# Locating a target mean nearest-neighbour distance among crystals that contain aluminium

The aim was to find which of 13 crystals that contain aluminium has a mean nearest-neighbour distance of 1.96 Å to within 0.03 Å. Candidates were calculated one after another with VASP at the PBEsol level. Values of the mean atomic mass, available for all candidates beforehand, are collected below.

| candidate | structure | mean atomic mass (u) |
|---|---|---|
| Li2AlGaO4 | C2/m | 21.8 |
| YAlCu | P-62m | 59.8 |
| Al4Ga2AsP5 | Cm | 39.8 |
| AlPd6Bi | P4/mmm | 109.3 |
| AlB3P4 | Amm2 | 22.9 |
| Al3Rh | Cu3Au type | 46.0 |
| AlCu | C2/m | 45.3 |
| AlGaInN3 | P2_1 | 42.3 |
| Al2In3As5 | I-4m2 | 77.3 |
| TiAl3Cu | P3m1 | 38.5 |
| V2ZnAl | P4/mmm | 48.6 |
| AlCu2BC2 | P-6m2 | 31.5 |
| BaAlGaBr2O3 | P-62c | 55.2 |

Candidates were selected with the help of earlier results for crystals that contain aluminium, which show that a higher mean atomic mass mostly coincides with a larger mean nearest-neighbour distance.

A value of 2.55 Å was obtained for the first candidate, Al2In3As5. Since the value exceeded the target, AlCu2BC2, with a lower mean atomic mass of 31.5 u, was calculated next, yielding 2.00 Å. Fitting a straight line to the last two results pointed to a mean atomic mass of about 28.2 u. Next was AlB3P4, with 22.9 u, the nearest available. Result: 2.02 Å. The value for AlB3P4 runs against the assumed trend and lies further from the target, which shows that more than the mean atomic mass is involved. Further candidates were considered. A crystal with a lower mean atomic mass was required, since the result was too high. For Li2AlGaO4, with 21.8 u, the calculation yielded 1.98 Å. This crystal matches the target of 1.96 Å within the tolerance and was accordingly taken as the result of the search.